# Matching a desired effective electron mass within a set of crystals that contain scandium

The question here is which of 13 crystals that contain scandium has an effective electron mass of 1.65 mₑ, to within 0.10 mₑ. I calculated the effective electron mass of the candidates one after another with PBE, using VASP.

From earlier calculations, I compiled the band gap of all candidates, as listed below.

| candidate | structure | band gap (eV) |
|---|---|---|
| Sc5In2N7 | C2/m | 0.675 |
| La4Lu2ScAlO12 | Cm | 3.509 |
| ScInO3 | P2/m | 1.399 |
| ScB4N5 | R3m | 1.308 |
| Sc2SnPbO6 | Pmn2_1 | 2.123 |
| Sc3Al2Ga2InO12 | R3 | 3.672 |
| ScInO3 | R-3c | 1.871 |
| Sc5InN6 | Cmmm | 0.389 |
| YSc4GaN6 | P2/m | 0.335 |
| ScTaO4 | I4_1/a | 3.751 |
| CaSc2ZrO6 | R32 | 3.149 |
| MgScTe2I | I-4m2 | 0.945 |
| YSc2InN4 | P4mm | 0.431 |

I chose candidates using a trend seen in earlier results for crystals that contain scandium: those with a larger band gap mostly also have a larger effective electron mass. The first candidate was ScInO3 (P2/m), for which I obtained an effective electron mass of 0.25 mₑ. Since the result is below the target, the next candidate was CaSc2ZrO6, with a larger band gap of 3.149 eV. This gave 0.73 mₑ. This is too low, so I turned to a crystal with a larger band gap: ScTaO4, whose band gap is 3.751 eV. It gave 1.69 mₑ. I find that ScTaO4 satisfies the target with 1.69 mₑ, reached after three runs in total.